At which pressure does the lattice parameter c of Ga3InSe3S (P3m1) reach 15.30 Å, within 0.04 Å? To answer this, we ran rev-vdW-DF2 calculations in VASP 6.6.1. The available runs cover 0, 1.5, 3, 4.5 and 6 GPa, and nothing in between or beyond.

The first run, at 3 GPa, gives 15.41 Å.

So far the result is too high. We know that pressure usually shortens the lattice parameters, so the search moves to 6 GPa. That run gives 15.07 Å.

From the last two runs, a linear estimate gives roughly 4.0 GPa. The next run is at 4.5 GPa, the nearest available, and gives 15.21 Å.

The search ends without a match. The target of 15.30 Å falls between the results for 3 GPa and 4.5 GPa, two neighbouring settings, and neither comes close enough. The nearest is 4.5 GPa at 15.21 Å, and a linear estimate puts the target at about 3.8 GPa.

To keep track, the runs above are listed again in the table, in the same order in which they were made.

```
pressure (GPa)  c (Å)
3               15.41
6               15.07
4.5             15.21
```